Selecting the pressure for a given density in Sr2TiSnO6 (P4/mmm)

The question considered here is which pressure brings the density of Sr2TiSnO6 (P4/mmm) to 5.630 g/cm³, to within 0.010 g/cm³. It is answered by calculations in the unnamed code with PBE+U. Runs were possible at 0, 2, 4 and 8 GPa only, and the discussion below is confined to these settings.

At 0 GPa, the initial calculation yields a value of 5.557 g/cm³. At 2 GPa, the calculation gives 5.626 g/cm³. This setting was selected because the preceding value was too low and because pressure raises the density. The result agrees with the target of 5.630 g/cm³ to within the tolerance, so no further runs are required.